We want to find, among 10 crystals that contain tungsten, one with a Debye temperature of 444.6 K, give or take 20.0 K. Candidates are calculated one after another with PBE in the unnamed code. Earlier calculations give the following mean nearest-neighbour distances for the candidates.

```
candidate  structure  mean nearest-neighbour distance (Å)
Tl2WCl6        Fm-3m                                2.640
TaWMoN3           R3                                2.198
WMo             Cmme                                2.743
NbVW2           P2/m                                2.718
K2WCl6         Fm-3m                                2.639
Ta5W2C7         R-3m                                2.213
WO3           P6/mmm                                1.915
WMo             Cmmm                                2.739
HfWO4            P-1                                2.058
WGe2          I4/mmm                                2.701
```

For crystals that contain tungsten, previous results suggest that the Debye temperature is usually lower when the mean nearest-neighbour distance is larger. This steers the search.

For Tl2WCl6, the first candidate, the calculated Debye temperature is 108.8 K. Since the value is too low, a crystal with a smaller mean nearest-neighbour distance comes next. That is WO3, at 1.915 Å, and it yields 564.6 K. The linear estimate from the last two results is a mean nearest-neighbour distance of about 2.106 Å. The closest remaining candidate is HfWO4, at 2.058 Å, which gives 461.0 K. This is the crystal we were looking for, so the search ends here.